To find the thickness of a film with (001) faces that brings the band gap of LiBr (rock salt) to 5.270 eV (within 0.004 eV), I ran a series of revPBE+D3(BJ) calculations with CP2K. You can't pick an arbitrary value here. Runs are possible only at 8.1, 10.8, 13.5 and 16.2 Å.

Starting at 8.1 Å, the run gives 5.200 eV. Since the opening run sat at an extreme of the available settings and fell short, there is only one direction left to go. The next choice is therefore 10.8 Å, which gives 5.269 eV. That is within the tolerance, so the search stops here.